The question is which of 10 crystals that contain arsenic has a minimum direct gap of 0.58 eV, within 0.06 eV. I calculate the minimum direct gap for one candidate at a time with LDA (VWN) in FLEUR. The crystal structures were relaxed beforehand with PBEsol. I use the known mean atomic mass of each candidate, given in this table:

| candidate | structure | mean atomic mass (u) |
|---|---|---|
| LiAsF6 | R-3 | 24.48 |
| CaCd2As2 | P-3m1 | 82.95 |
| Al3Sb2As | I-4m2 | 66.56 |
| BaLiAs | P-6m2 | 73.06 |
| BaCd2As2 | P-3m1 | 102.40 |
| FeAsI | Pmn2_1 | 85.89 |
| AlAs | wurtzite | 50.95 |
| Ga3AlAs4 | P-4m2 | 66.98 |
| Al2InSb2As | I-4m2 | 81.20 |
| Al2GaAsP2 | P3m1 | 43.43 |

I guide the choice by a trend seen in earlier results for crystals that contain arsenic: those with a higher mean atomic mass mostly have a smaller minimum direct gap.

My first calculation is for CaCd2As2. It gives 0.16 eV.

With the result below the target, I go to a lower mean atomic mass and calculate BaLiAs (73.06 u). It gives 0.49 eV.

Drawing a straight line through the last two results gives a mean atomic mass of about 70.36 u for the target. Of those left, Ga3AlAs4 is closest, at 66.98 u. The result is 0.58 eV.

This is the crystal sought. The search is complete.